At which strain along [0001] under uniaxial stress does the band gap of Ba2TaBiO6 (R-3) come to 4.324 eV, within 0.005 eV? We answer this with calculations using PBE0@PBE in GPAW. A relaxation with PBEsol precedes these calculations and fixes the structures. We restrict the calculations to the settings -1, 0, +1 and +2 %, since the setup admits no others.

At +1 %, the first calculation yields 4.403 eV.
We are above the target and do not yet know the direction, so we probe +2 %. The result is 4.421 eV.
The last step goes the wrong way, so we move to −1 %, on the other side. It gives 4.322 eV.
The value falls within the tolerance. We stop the search.
An interpolation between the runs gives 4.324 eV at roughly −0.95 %.